The aim was to find which of 11 crystals of space group Amm2 that contain carbon has a transverse speed of sound of 2.76 km/s, within 0.10 km/s. Candidates were calculated one after another using MACE-MPA-0 in MACE. The volume per atom of each candidate is known from earlier calculations and is listed below.

\begin{tabular}{lr}
\hline
candidate & volume per atom (Å³) \\
\hline
Y2Re4SiGeC2 & 15.956 \\
Si12GeSnC10 & 12.121 \\
Nb3CN2 & 11.822 \\
Ta3B2C & 11.899 \\
CrW2As2C & 13.986 \\
TaMo2CN2 & 10.337 \\
Ti3VCN3 & 9.364 \\
MgSnSeC & 20.874 \\
TaCr2CN2 & 9.154 \\
Ti4Cr4CN7 & 8.884 \\
Ti4V4CN7 & 9.077 \\
\hline
\end{tabular}

In earlier results for crystals of space group Amm2 that contain carbon, crystals whose volume per atom is larger mostly have a lower transverse speed of sound. We rely on this trend when selecting candidates.

The first calculation, for Ti4V4CN7, gave 4.93 km/s. Since the value was above the target, we chose a crystal with a larger volume per atom. The choice was Y2Re4SiGeC2, at 15.956 Å³, which gave 2.25 km/s. A linear estimate based on the last two results points to a volume per atom of about 14.647 Å³. The next candidate was therefore CrW2As2C, at 13.986 Å³, which gave 2.06 km/s. The result for CrW2As2C moved away from the target, against the rule of thumb. So the volume per atom is not all that counts. Since the value was below the target, we chose a crystal with a smaller volume per atom. The choice was Ta3B2C, at 11.899 Å³, which gave 2.73 km/s. It is therefore the crystal that was looked for. The search required four runs.